At which strain along [0001] under uniaxial stress does the volume per atom of AlGa2N3 (P3m1) come to 11.412 Å³, within 0.008 Å³? This is answered with calculations using SevenNet-0 in SevenNet 0.13.0. At settings other than 0, +0.8, +1.6 and +2.4 %, no runs could be done.

The search begins at +2.4 %, and the result there is 11.530 Å³.

Up to this point the value was too high. It is known that stretching a crystal usually gives it more volume, so the search moved to +0.8 % and obtained 11.416 Å³. This meets the target within the tolerance, which ended the search.